This memo sets out a search among 10 crystals of three elements for a minimum direct gap of 1.25 eV within 0.05 eV, calculating one candidate at a time with LDA in GPAW with local orbitals. All structures were first relaxed at the r2SCAN+D3(BJ) level. The following table gives the known mean atomic mass for every candidate.

| candidate | structure | mean atomic mass (u) |
|---|---|---|
| Ga3InS4 | P3m1 | 57 |
| CdPSe3 | R-3 | 76 |
| ZrSn3S8 | C2/m | 59 |
| Ga3In5Se8 | P3m1 | 88 |
| Hf2TiS6 | C2/m | 66 |
| MgH2O2 | P-3m1 | 12 |
| TiPBr | P3m1 | 53 |
| Ga3InTe4 | P3m1 | 104 |
| Ga2SeS | Cm | 63 |
| Ga3InSe4 | P3m1 | 80 |

Past results for crystals of three elements suggest that a higher mean atomic mass mostly means a smaller minimum direct gap, and this is used to guide the search.

Ga3In5Se8 was calculated first and gives 0.20 eV. Next comes Hf2TiS6, chosen for its lower mean atomic mass of 66 u because the last result was too low, and it yields 0.47 eV. The value falls short of the target. We therefore moved to TiPBr, whose mean atomic mass is lower at 53 u, and obtained 1.23 eV. That matches the target of 1.25 eV, so this is the crystal being looked for.